Finding the pressure at which FeSi (P2_13) reaches a target lattice parameter a

Calculations with PBE in GPAW were used to determine the pressure at which FeSi (P2_13) attains a lattice parameter a of 4.4361 Å, within 0.0030 Å. Only the settings 0, 2, 4, 6 and 8 GPa are accessible in the present set of runs.

Starting from 0 GPa, we obtain 4.4640 Å.

At this stage the result was too high. It is known that pressure usually shortens the lattice parameters, so 2 GPa was chosen next, giving 4.4506 Å.

The linear estimate from the last two runs is about 4.2 GPa. Choosing the nearest setting, 4 GPa, gives 4.4379 Å.

This lies within the tolerance, and the search for 4.4361 Å ended after three runs.

In the following table, the runs are collected in the order in which they were carried out.

```json
[
  {"pressure (GPa)": 0, "a (Å)": 4.4640},
  {"pressure (GPa)": 2, "a (Å)": 4.4506},
  {"pressure (GPa)": 4, "a (Å)": 4.4379}
]
```